Which of the 9 crystals of space group P-3m1 that contain antimony has a net spin moment per atom of 1.20 μB, within 0.02 μB? We calculate the net spin moment per atom of one candidate after another with PBEsol in GPAW. Each candidate has already had its density of states near the Fermi level calculated, and these earlier results are summarised below.

\begin{tabular}{lr}
\hline
candidate & DOS within 0.2 eV of the Fermi level (states/eV per atom) \\
\hline
VCrSb2 & 0.885 \\
SrMn2Sb2 & 1.169 \\
ScMn2Sb2 & 0.784 \\
CrPdSb2 & 0.670 \\
CaMn2Sb2 & 1.077 \\
Cr3NiSb4 & 0.732 \\
CrPtSb2 & 0.612 \\
CrFeSb2 & 0.791 \\
VMnSb2 & 0.885 \\
\hline
\end{tabular}

Earlier results for crystals of space group P-3m1 that contain antimony show that those with a higher density of states near the Fermi level mostly have a larger net spin moment per atom, and we use this to guide the choice of the next candidate.

1. Beginning with Cr3NiSb4, we find a net spin moment per atom of 1.04 μB.
2. Since the result is below the target, we turn to a crystal with a higher density of states near the Fermi level, namely CrFeSb2 (0.791 states/eV per atom). It gives 0.63 μB.
3. This goes against the rule of thumb, since CrFeSb2 lands further from the target. Other things than the density of states near the Fermi level matter too, and the search carries on. Since the result is below the target, we turn to a crystal with a higher density of states near the Fermi level, namely SrMn2Sb2 (1.169 states/eV per atom). It gives 1.27 μB.
4. Drawing a straight line through the last two results, we expect the target near a density of states near the Fermi level of 1.128 states/eV per atom. The closest remaining candidate is CaMn2Sb2 (1.077 states/eV per atom), which yields 1.19 μB.

This is the crystal we were looking for, so the search ends here after four runs.